We look for a crystal with a band gap of 1.251 eV, within 0.200 eV, among 13 crystals that contain zirconium, calculating one candidate after another with r2SCAN in the unnamed plane-wave code. The structures used here come from an earlier relaxation with PBE, a different method from the one used for the values. The mean atomic mass of each candidate is already known, and is listed below.

```
candidate            mean atomic mass (u)
Zr3Hf3N8 (Imm2)                        66
ZrHf3CN3 (R3m)                         85
ZrHfSi2O8 (Pm)                         38
ZrSi2 (Fddd)                           49
Zr2HfGeO8 (Amm2)                       47
Ba2SrZr3O9 (Pmm2)                      52
SrZrO3 (I4/mcm)                        45
ZrSi4C5 (R3m)                          26
ZrWO5 (Pmm2)                           51
Sr2ZrPbO6 (P4/mmm)                     57
BaSr3Zr4O12 (Im-3m)                    48
ZrHf5N6 (P-62m)                        89
Zr2Pb2N3F3 (Pmmm)                      70
```

Earlier results for crystals that contain zirconium show that those with a higher mean atomic mass mostly have a smaller band gap, which helps to guide the choice.

The search opens with Zr2HfGeO8, and the result is 2.951 eV. Since the value is above the target, a crystal with a higher mean atomic mass comes next. Zr3Hf3N8, whose mean atomic mass is 66 u, yields 1.122 eV. With that result, the search has found its crystal, after two runs.